## Crystals of space group Pm: search for a prescribed formation energy

Among 12 crystals of space group Pm, which one has a formation energy of −0.5884 eV/atom, to within 0.0400 eV/atom? Candidates are calculated one after the other with PET-OMAD-S in UPET 0.3.1.

The table below lists the previously calculated volume per atom for each of the candidates.

<table>
<tr><th>candidate</th><th>volume per atom (Å³)</th></tr>
<tr><td>Ti5Pt3Si8</td><td>14.355</td></tr>
<tr><td>AlSb3As3P</td><td>23.032</td></tr>
<tr><td>Al3Ga2B3N8</td><td>8.839</td></tr>
<tr><td>Sr6Ca3La5</td><td>42.235</td></tr>
<tr><td>Sc3Ga3In2N8</td><td>13.358</td></tr>
<tr><td>In3BN4</td><td>12.799</td></tr>
<tr><td>Hf2Si3GeN8</td><td>12.548</td></tr>
<tr><td>Sr6CaLa7</td><td>40.893</td></tr>
<tr><td>Al2In4SbP5</td><td>24.865</td></tr>
<tr><td>Ga5In3Sb8</td><td>30.777</td></tr>
<tr><td>Ta5Pt3Si8</td><td>14.934</td></tr>
<tr><td>PdPt2IrSi4</td><td>14.553</td></tr>
</table>

The selection of candidates is guided by earlier results for crystals of space group Pm, in which a larger volume per atom mostly goes with a higher formation energy.

Ga5In3Sb8 is taken as the first candidate. The calculated formation energy is −0.0889 eV/atom.

Being above the target, this result points to a crystal with a smaller volume per atom. Ta5Pt3Si8, whose volume per atom is 14.934 Å³, gives −0.4619 eV/atom.

Fitting a straight line to the last two points gives a volume per atom of roughly 9.561 Å³ for the target. Among the candidates left, Al3Ga2B3N8, with 8.839 Å³, is closest. Its result is −0.9834 eV/atom.

From the last two results, a linear estimate indicates a volume per atom of approximately 13.456 Å³. The next candidate is therefore Sc3Ga3In2N8 (13.358 Å³), with the result −0.8455 eV/atom.

The value lies below the target. The search therefore moves to PdPt2IrSi4, whose volume per atom of 14.553 Å³ is larger, and obtains −0.7343 eV/atom.

After five runs, the workflow stops with no result in the required range. The selection rule, applied to the values computed so far, indicates a volume per atom between 14.553 Å³ and 14.934 Å³ for the wanted crystal. None of the candidates not yet computed lies in this range. The value closest to it is −0.4619 eV/atom, obtained for Ta5Pt3Si8.